One of 11 crystals that contain arsenic is to be identified whose effective electron mass comes to 0.041 mₑ, within 0.010 mₑ. The candidates are calculated in turn with PBE in Quantum ESPRESSO. For each candidate, the table below gives the band gap obtained in previous calculations.

| candidate | band gap (eV) |
|---|---|
| Al4GaAs5 (R3m) | 1.1 |
| Al3In2As3P2 (R3m) | 0.7 |
| OsAs2 (Pnnm) | 0.6 |
| Al4AsP3O16 (I-4) | 4.9 |
| AlIn2As2P (Imm2) | 0.3 |
| Al5SbAs3P (Imm2) | 1.1 |
| Al2Ga3As5 (I-4m2) | 0.7 |
| KAs4IO6 (P6/mmm) | 2.3 |
| BAs (wurtzite) | 1.2 |
| Al4Bi3AsO12 (R3m) | 2.7 |
| Al4In3As2P5 (Cm) | 1.1 |

Within crystals that contain arsenic, those with a larger band gap have in earlier results mostly shown a larger effective electron mass. The next candidate is chosen with this in mind.

The first candidate is Al5SbAs3P, whose effective electron mass comes out as 0.203 mₑ. Being above the target, the result points to a crystal with a smaller band gap. For AlIn2As2P, with 0.3 eV, the calculation gives 0.036 mₑ. The crystal thus meets the target of 0.041 mₑ, and no further candidate is examined.